The question is which of 13 crystals that contain sulfur has a band gap of 0.60 eV to within 0.08 eV. The band gap is obtained candidate by candidate from HSE06 calculations in VASP.

The table below gives the mean atomic mass of each candidate, which is already known.

| candidate | structure | mean atomic mass (u) |
|---|---|---|
| Mg2Zn3Se4S | R3m | 59.27 |
| Cu4SiGeS6 | P1 | 45.60 |
| AlGaTeS2 | Imm2 | 57.69 |
| InTlAg2S4 | I-4 | 82.90 |
| CdHg2Se2S | Cmc2_1 | 117.27 |
| MgPb2SeS2 | P-3m1 | 96.97 |
| MgAg2SnTe3S | Cc | 96.70 |
| Mg5HgSe2S4 | P3m1 | 50.69 |
| KGaS2 | I-42d | 43.24 |
| In2S3 | Cc | 65.16 |
| Al3CuAs2S2 | P-4m2 | 44.81 |
| Cd6SeS5 | P-62m | 76.14 |
| AlCd2AgS4 | I-42m | 60.99 |

Among crystals that contain sulfur, a higher mean atomic mass has mostly gone together with a smaller band gap in earlier results. This trend, which we apply only within crystals that contain sulfur, guides our choice.

The first candidate is AlCd2AgS4, whose band gap comes out at 2.50 eV. That is too high, so the next candidate should have a higher mean atomic mass: MgPb2SeS2, with 96.97 u, which gives 0.83 eV. Since the result is above the target, we turn to a crystal with a higher mean atomic mass, namely CdHg2Se2S (117.27 u). It gives 0.64 eV. We have therefore found the crystal in question and can stop here.